At which share of Mo replaced by Nb does PtMo3 (Pm-3n) attain a mean nearest-neighbour distance of 2.61 Å, to within 0.01 Å? This was determined from r2SCAN calculations performed with VASP. Calculations are available only at the following settings: 0, 16.7, 50, 83.3 and 100 %.

The first run, at 16.7 %, gives 2.58 Å. This is too low, and since the direction of change is not yet known, a second run was made at 50 %. It gives 2.61 Å. The result is within the tolerance, so no further runs were required.